Here is a search problem. Which of these 14 crystals of three elements has a Debye temperature of 693.19 K to within 20.00 K? We answer it with Quantum ESPRESSO 7.5 at the LDA level, one candidate after another. Earlier calculations give the mean nearest-neighbour distance for each candidate, as listed here.

| candidate | structure | mean nearest-neighbour distance (Å) |
|---|---|---|
| ZrSiO4 | I4_1/amd | 1.701 |
| GaInAs2 | P-4m2 | 2.489 |
| Hf4C3N | Pm-3m | 2.275 |
| Ga2BP3 | P3m1 | 2.140 |
| ScZr2B6 | R-3m | 2.031 |
| YGaN2 | P3m1 | 2.000 |
| PbTiO3 | cubic perovskite | 2.102 |
| VRuSi | half-Heusler | 2.432 |
| LiPbH3 | cubic perovskite | 1.998 |
| Hf3TiB8 | P6/mmm | 1.993 |
| TiSiC2 | P3m1 | 1.898 |
| GaInO3 | R3c | 1.961 |
| AlCuGe | half-Heusler | 2.498 |
| Hf2VB6 | R-3m | 1.967 |

To choose the next candidate, we use a trend from earlier results for crystals of three elements: where the mean nearest-neighbour distance is larger, the Debye temperature is mostly lower. We start with GaInAs2, which gives 278.26 K. This is too low, so a crystal with a smaller mean nearest-neighbour distance is chosen next: PbTiO3, with a mean nearest-neighbour distance of 2.102 Å. It gives 511.95 K. Being below the target, the result points to a smaller mean nearest-neighbour distance. For TiSiC2 (mean nearest-neighbour distance 1.898 Å), the calculation gave 683.80 K. That matches the target of 693.19 K, so the search ends with this crystal.